**The basal-plane thermal expansion coefficient at 300 K of crystals that contain boron and a search for a target value**

Our candidates are 15 crystals that contain boron. The goal is a basal-plane thermal expansion coefficient at 300 K of 4.31 ×10⁻⁶/K, within 0.10 ×10⁻⁶/K. Each calculation uses PBEsol in VASP and covers one crystal. The table below lists the shear modulus for every candidate, taken from earlier calculations.

```
candidate        shear modulus (GPa)
ZrHfB2 (P4/mmm)                86.98
AlB2SbP2 (P3m1)                72.73
Al3BAs4 (R3m)                  43.65
InBAsN (R3m)                   65.97
CaGeBH (P3m1)                  68.02
AlB2As3 (I-4m2)                75.13
B2SbAs (R3m)                  100.11
AlGaBP3 (P3m1)                 60.15
LuB2 (P6/mmm)                 183.70
BP (wurtzite)                 164.05
AlBAsN (R3m)                  103.21
InBP2 (R3m)                    42.70
Al2BP3 (P3m1)                  54.96
MoB2 (P6_3/mmc)               226.42
B3SbAs2 (I-4m2)               108.77
```

Among crystals that contain boron, a higher shear modulus mostly goes with a smaller basal-plane thermal expansion coefficient at 300 K, according to earlier results. That helps us pick the next candidate.

Our first calculation is for InBAsN. It gives 5.96 ×10⁻⁶/K.

This is too high, so we go to a crystal with a higher shear modulus. That is B3SbAs2, with 108.77 GPa. Its result is 4.25 ×10⁻⁶/K.

It meets the target within the tolerance. We have found our crystal.